Finding the pressure that gives BN (P6_3/mmc) the exciton binding energy we want

We want the pressure at which the exciton binding energy of BN (P6_3/mmc) reaches 0.570 eV, within 0.010 eV, and we find it with HSE06+BSE calculations in VASP. The structures we start from come out of an earlier relaxation with r2SCAN+rVV10, not with the method used here. We can only run calculations at 0, 2, 4 and 8 GPa, so those are the settings we have to work with.

We start at 0 GPa and get 0.803 eV.

Starting at an end of the range, we get a value that is too high. That leaves one direction to search in. 2 GPa comes next and gives 0.676 eV.

We take a linear estimate through the last two runs: about 3.7 GPa. The nearest available setting, 4 GPa, gives 0.612 eV.

Good direction, too short a step. We go further, to 8 GPa, and get 0.571 eV.

We are within the tolerance now, so we can stop. In total it takes four runs.